## Picking a crystal by maximum atomic spin moment from among crystals that contain palladium

We have 12 crystals that contain palladium, and we want the one whose maximum atomic spin moment comes to 1.940 μB, give or take 0.100 μB. Each candidate gets its own PBEsol calculation in GPAW. We start from what earlier calculations tell us about the mean nearest-neighbour distance of each candidate:

| candidate | mean nearest-neighbour distance (Å) |
|---|---|
| Fe4CoPd (Pm) | 2.4300 |
| MnPd3 (Cu3Au type) | 2.7282 |
| FePd2Ir (Heusler) | 2.6380 |
| Ni2PdPt (Pmm2) | 2.5591 |
| Co2Ag5Pd2Sn3 (P3m1) | 2.6236 |
| Fe4Co3Pd (P4/mmm) | 2.4512 |
| Fe2PdPt (Pmmm) | 2.6550 |
| FePd6Pt (P4/mmm) | 2.6962 |
| Ni2Pd (Immm) | 2.5156 |
| CoPdTeO (R3m) | 2.1038 |
| Fe2CoPd (Cmcm) | 2.4395 |
| MnInNiPd (F-43m) | 2.6641 |

Earlier results give a useful rule for crystals that contain palladium: where the mean nearest-neighbour distance is larger, the maximum atomic spin moment is mostly larger as well. We let this guide the choice.

We start with Fe2CoPd, and its maximum atomic spin moment comes out as 2.686 μB. The result exceeds the target. The next choice, Fe4CoPd, has a smaller mean nearest-neighbour distance of 2.4300 Å and gives 2.682 μB. The result exceeds the target, so a smaller mean nearest-neighbour distance is needed. CoPdTeO has 2.1038 Å and gives 1.950 μB. That matches the target of 1.940 μB, and we can stop after three runs.